I search for the share of Cd replaced by Mg that gives CdSe (zinc blende) a mean nearest-neighbour distance of 2.575 Å, within 0.004 Å. The runs use r2SCAN in the unnamed code. Keep in mind that the setup allows 0, 25, 50, 75 and 100 % and nothing else.

At 50 %, the first run comes out at 2.596 Å.
The value is too high. With only one run I cannot tell the direction, so I try 25 % next and get 2.607 Å.
The linear estimate from the last two runs puts the target at about 98 %. At 100 %, the closest setting I can use, the value is 2.575 Å.
That meets the target: at 100 % the value is 2.575 Å, after three runs in all.